**A search by effective hole mass among crystals that contain selenium**

Among 10 crystals that contain selenium, we look for one that reaches an effective hole mass of 0.563 mₑ, within 0.020 mₑ, calculating each candidate with PBE+D4 in CP2K.

For each candidate, the minimum direct gap is already known from earlier calculations:

```
candidate	minimum direct gap (eV)
BaMgSe2 (R-3m)	1.97
La2Se2S (P-6m2)	1.42
In2SeS (P-3m1)	0.49
Al2SeS (P-6m2)	2.30
Al4TeSeS2 (R3m)	1.13
ZnCd5Se3S3 (P3m1)	0.64
GaInSe2 (P6_3mc)	0.37
Sr2SeSO2 (Cc)	1.08
Li2Se (antifluorite)	3.49
Al2SeS (R3m)	2.32
```

Among crystals that contain selenium, a larger minimum direct gap mostly goes with a larger effective hole mass, as earlier results show. The search uses this to choose its candidates.

We begin with BaMgSe2 and obtain 0.345 mₑ. A larger minimum direct gap should raise the value, so we try Al2SeS (R3m) (2.32 eV) and find 0.478 mₑ. The result lies below the target. We therefore turn to Li2Se, whose minimum direct gap of 3.49 eV is larger, and obtain 0.571 mₑ. This crystal is therefore the one the search looks for.